This section describes a search among 15 crystals of space group Fm-3m that contain oxygen for a longitudinal speed of sound of 5.489 km/s (tolerance 0.100 km/s). Candidates were calculated sequentially with MACE-MPA-0 in MACE. The mean atomic mass of each candidate is already known and is listed below.

\begin{tabular}{lr}
\hline
candidate & mean atomic mass (u) \\
\hline
Ba2ZrRuO6 & 56 \\
Sc6Ga2O & 47 \\
Sc6Al2O & 38 \\
KLaTi2O6 & 37 \\
LiPb2IO6 & 64 \\
NaNdTa2O6 & 63 \\
Ba2ZrTaO6 & 64 \\
Sr2ScRuO6 & 42 \\
SrRu2PbO6 & 59 \\
SrTi2PbO6 & 49 \\
Sc6In2O & 57 \\
Ca2LiReO6 & 37 \\
SrMgTi2O6 & 30 \\
BaSrGe2O6 & 47 \\
K2TaSbO6 & 48 \\
\hline
\end{tabular}

The choice of the next candidate draws on earlier results for crystals of space group Fm-3m that contain oxygen, in which a higher mean atomic mass was mostly accompanied by a lower longitudinal speed of sound.

Starting with KLaTi2O6, the calculated longitudinal speed of sound is 7.971 km/s. As the result exceeds the target, we turned to SrRu2PbO6, whose mean atomic mass is higher (59 u). The calculated value is 5.474 km/s. Its value matches the target of 5.489 km/s within the tolerance, so this is the crystal being looked for.